Finding the biaxial strain in the (001) plane that gives Fe2Ni (I4/mmm) a desired Fermi velocity

Calculations with PBE in the unnamed plane-wave code are used to determine the biaxial strain in the (001) plane at which Fe2Ni (I4/mmm) reaches a Fermi velocity of 3.73 ×10⁵ m/s, allowing a deviation of 0.01 ×10⁵ m/s. Calculations are available only at -2, -1, 0, +1 and +2 %, so the answer can be given only in terms of these settings.

The first run, at +2 %, gives 3.39 ×10⁵ m/s.

The opening run used a setting at the limit of the range, and its value turned out to be too low. This left only one side of the range open, so the search moved on to 0 %, where the value was 3.61 ×10⁵ m/s.

A linear estimate from the two latest runs gives about -1.1 % for the target, and the nearest available setting, -1 %, produces 3.70 ×10⁵ m/s.

Since the step moved towards the target but did not reach it, the next run goes further in the same direction, to -2 %, and returns 3.73 ×10⁵ m/s.

No further calculation is required, as this result already lies within the tolerance.